# Hunting through crystals that contain calcium for a target elastic constant C12

I had 12 crystals that contain calcium and wanted one with an elastic constant C12 of 144 GPa, give or take 2 GPa. Using PBEsol in VASP 6.6.1, I calculated the elastic constant C12 for one candidate after another. Here is the formation energy of each candidate, as found in earlier calculations.

\begin{tabular}{lr}
\hline
candidate & formation energy (eV/atom) \\
\hline
SrCa2Sb2 (P-3m1) & -1.0313 \\
CaAl2Se4 (I-4) & -1.1419 \\
CaY2Se4 (spinel) & -1.8707 \\
CaAl6 (Pm-3m) & 0.5268 \\
Ca3Ag3SbP2 (P-6) & -0.7494 \\
Ca2ZrSnO6 (P4/mmm) & -2.7310 \\
SrCaPI (P4/mmm) & -1.2550 \\
BaCaC2O6 (R-3m) & -2.3412 \\
CaZnTeSe (P3m1) & -1.0086 \\
CaSiN2 (I-42d) & -1.3877 \\
Ca4PdS6 (R-3c) & -1.5790 \\
CaPd2As2 (I4/mmm) & -0.7603 \\
\hline
\end{tabular}

To pick the next candidate, I leaned on a pattern seen in earlier results for crystals that contain calcium: where the formation energy is higher, the elastic constant C12 is mostly lower.

First up is SrCa2Sb2, with an elastic constant C12 of 27 GPa. That is too low, so next comes a crystal with a lower formation energy: Ca2ZrSnO6, with -2.7310 eV/atom. It gives 144 GPa. This crystal fits the target of 144 GPa, and I stopped there after two runs.